For Si7Sn (Cm), the share of Sn replaced by Ge is sought at which the lattice parameter b equals 3.9276 Å, with a tolerance of 0.0040 Å. The values are obtained from calculations with PET-OMat-S in UPET. Results can be obtained at 0, 33.3, 66.7 and 100 %, and at no other settings.

A first calculation is carried out at 66.7 % and returns 3.9031 Å. As the value is too low and the direction of change is not yet known, a second run at 100 % is performed, with a result of 3.8765 Å. According to a linear estimate from the last two runs, the target lies at about 36 %. The calculation is carried out at 33.3 %, the nearest available setting, and produces 3.9300 Å. This agrees with the target within the tolerance, so no further calculation is required.

The complete set of runs is given in the table below, in chronological order.

```
share replaced (%)   b (Å)
66.7                3.9031
100                 3.8765
33.3                3.9300
```